The aim is to find, among 10 crystals that contain gallium, one whose Young's modulus is 40.3 GPa to within 0.6 GPa. Each candidate is calculated in turn with rVV10, using the unnamed code. Below is the formation energy of each candidate, as found in earlier calculations.

| candidate | structure | formation energy (eV/atom) |
|---|---|---|
| Ga3InSe4 | P3m1 | −0.5223 |
| Ga3InS4 | P3m1 | −0.6954 |
| Ga2TeSe2 | R-3m | −0.3049 |
| Ga2Se5 | C2/m | −0.3642 |
| Ga4SeS3 | Cm | −0.6972 |
| GaInSeS2 | Cmc2_1 | −0.6647 |
| GaInGe2Te6 | P312 | −0.1247 |
| Ga4TeSe3 | Pm | −0.4874 |
| Ga4TeSeS2 | P3m1 | −0.5476 |
| Ga4Se3S | Cm | −0.6006 |

For crystals that contain gallium, earlier calculations suggest that the formation energy and the Young's modulus tend to move in opposite directions: a higher formation energy mostly means a lower Young's modulus. That guides which candidate to try.

We start with GaInSeS2, which gives a Young's modulus of 48.4 GPa. The result is too high, so the next formation energy should be higher. Ga4TeSe3 has −0.4874 eV/atom. It gives 40.4 GPa. This is the crystal we were looking for, so the search stops here.